Finding the pressure at which TiSiSn2O8 (P3m1) has the desired minimum direct gap

Runs with HSEsol in the unnamed code were used to locate the pressure at which the minimum direct gap of TiSiSn2O8 (P3m1) equals 4.998 eV to within 0.020 eV. These runs start from structures that had already been relaxed with PBEsol. We can run the calculations at 0, 1, 2, 3 and 4 GPa and at no other setting.

The first run, at 0 GPa, gives 4.817 eV. The first result, taken at the outermost setting, was under the target. The search can only move one way from there, so 1 GPa followed, giving 4.909 eV. A straight line through the last two runs reaches the target at about 2.0 GPa. The nearest available setting is 2 GPa, which gives 4.995 eV. That result is within the tolerance of the target, which ends the search.